Matching a target volume per atom in Ti2FeSe2S2 (C2/m) by varying the pressure

The volume per atom of Ti2FeSe2S2 (C2/m) is to be brought to 13.771 Å³, within 0.090 Å³. The required pressure is found by runs with PBEsol, done in GPAW. Only the settings 0, 5, 10 and 20 GPa are available for runs.

The starting point is 0 GPa. There, 15.656 Å³ is found. The present value is too high. The side to search is set by a known relation: pressure lowers the volume per atom. Accordingly 10 GPa is used. It yields 14.567 Å³.

The target is placed at about 17.3 GPa by a straight line through the last two runs. The run at 20 GPa, the nearest setting, gives 13.786 Å³. This lies within the tolerance of the target. The search is finished after three runs.

The runs are collected in the table below. They are given in the order in which they were carried out.

\begin{tabular}{lr}
\hline
pressure (GPa) & volume per atom (Å³) \\
\hline
0 & 15.656 \\
10 & 14.567 \\
20 & 13.786 \\
\hline
\end{tabular}